Calculations with PBEsol, run in VASP, are used to find the biaxial strain in the (001) plane at which Li2Pd7Pt7 (C2) has a volume per atom of 14.43 Å³ to within 0.01 Å³. No settings other than 0, +0.5, +1 and +1.5 % are available for calculation.

The search starts at 0 %, which gives 14.34 Å³. So far the value is too low. It is known that stretching a crystal usually gives it more volume. Accordingly, +1 % is tried next and gives 14.51 Å³. Drawing a straight line through the last two results gives about +0.53 %, so the next run is at +0.5 %, the nearest setting. It gives 14.42 Å³. That meets the target of 14.43 Å³ within the tolerance, and the search stops after three runs.